**Which of the films that contain arsenic has the desired electron affinity?**

To find an electron affinity of 4.748 eV, within 0.050 eV, among 11 films that contain arsenic, I ran HSE06@PBE calculations in GPAW for one candidate after another. Structural relaxation was carried out separately, with PBEsol, prior to these calculations. For each candidate, the band gap from earlier calculations is as follows.

```
candidate            crystal structure                   film  band gap (eV)
Al2SbAs(11-20)                    P3m1                  8.4 Å           1.86
LiAsSe2(110)                      C2/m                 10.8 Å           0.95
Al2GaAs2P(100)                    Imm2                  5.9 Å           0.90
AlAs(11-20)                   wurtzite                  6.0 Å           1.63
MgCd2AsP(11-20)                   P3m1                  6.3 Å           0.53
Al6SbAs3P2(10-10)                 P31m                 18.1 Å           2.10
Al3InAs4(010)                       Cm                  4.1 Å           2.45
GaInAsP(010)                        Pm                 10.2 Å           1.57
SrCd2As2(10-11)                  P-3m1                 10.2 Å           1.25
In2AsP(110)                      I-42d                  8.5 Å           1.65
Al2Ga2In2As3P3(100)                  –  8 Å, P at the surface           1.73
```

For films that contain arsenic, previous results indicate that the band gap and the electron affinity tend to move in opposite directions: where the band gap is larger, the electron affinity is mostly smaller. This informs the order of candidates.

For the first candidate, LiAsSe2(110), the electron affinity comes out as 4.451 eV.

Since the result is below the target, I chose a crystal with a smaller band gap, namely MgCd2AsP(11-20) (0.53 eV), which gave 4.749 eV.

This crystal is therefore the one that was sought.